# Identification of a crystal with the required effective electron mass among crystals of space group Amm2

The search covers 12 crystals of space group Amm2, with a target effective electron mass of 0.40 mₑ and a tolerance of 0.03 mₑ. Calculations are made with GLLB-SC in GPAW 26.7.0, one candidate at a time. Structures relaxed beforehand with PBE were used.

The band gap of each candidate is known from earlier calculations and is listed below.

```json
[
  {"candidate": "Ga3InN4", "band gap (eV)": 1.479},
  {"candidate": "Al4AsP3", "band gap (eV)": 2.424},
  {"candidate": "Ag5PS4Cl2", "band gap (eV)": 2.574},
  {"candidate": "SrZrO3", "band gap (eV)": 6.502},
  {"candidate": "PbZrO3", "band gap (eV)": 4.817},
  {"candidate": "SrTiO3", "band gap (eV)": 4.026},
  {"candidate": "Mg2Zn2SeS3", "band gap (eV)": 3.785},
  {"candidate": "Mg3Cd5Te8", "band gap (eV)": 2.157},
  {"candidate": "SrHfO3", "band gap (eV)": 6.796},
  {"candidate": "AlGa3As3P", "band gap (eV)": 1.359},
  {"candidate": "Cd2SeSO8", "band gap (eV)": 4.356},
  {"candidate": "Ba2ZrTiO6", "band gap (eV)": 5.131}
]
```

In choosing among the candidates, use is made of the observation that, for crystals of space group Amm2, a larger band gap mostly goes with a larger effective electron mass.

Ga3InN4 is calculated first, giving 0.12 mₑ. The result is too low. Ag5PS4Cl2, whose band gap is larger at 2.574 eV, follows and gives 0.25 mₑ. The linear estimate based on the last two results is a band gap of 3.837 eV. Mg2Zn2SeS3, with 3.785 eV, is the closest candidate left, and 0.24 mₑ is obtained. Mg2Zn2SeS3 does not follow the rule of thumb, as its result moved away from the target. The band gap thus does not account for everything, and the search is continued. Since the value is too low, PbZrO3 is calculated next for its larger band gap of 4.817 eV. The result is 0.41 mₑ. This matches 0.40 mₑ within the tolerance, so the search is concluded with this crystal.